Among 8 crystals that contain barium, one with a refractive index of 2.145, within 0.010, is sought. The refractive index is obtained with PBE in Quantum ESPRESSO, one candidate per run. All structures had previously been relaxed with PBEsol.

The minimum direct gap of each candidate is known from earlier calculations and is listed below.

| candidate | minimum direct gap (eV) |
|---|---|
| BaTiO3 (Amm2) | 2.55 |
| Ba2ZrHfO6 (Fm-3m) | 3.46 |
| Ba2LaTaO6 (Fm-3m) | 3.61 |
| BaTiO3 (cubic perovskite) | 1.98 |
| BaSrTi2O6 (Amm2) | 2.32 |
| BaF2 (fluorite) | 6.95 |
| BaZrO3 (cubic perovskite) | 3.44 |
| Ba2YTaO6 (Fm-3m) | 3.53 |

The candidates are crystals that contain barium. For such crystals that contain barium, earlier results link a larger minimum direct gap with a lower refractive index in most cases. The choice relies on this link. BaTiO3 (cubic perovskite) is calculated first and gives 2.564. Since the value is above the target, a crystal with a larger minimum direct gap is chosen next. This is Ba2LaTaO6 (3.61 eV), which gives 2.151. This crystal is the one that was looked for, and the search ends here.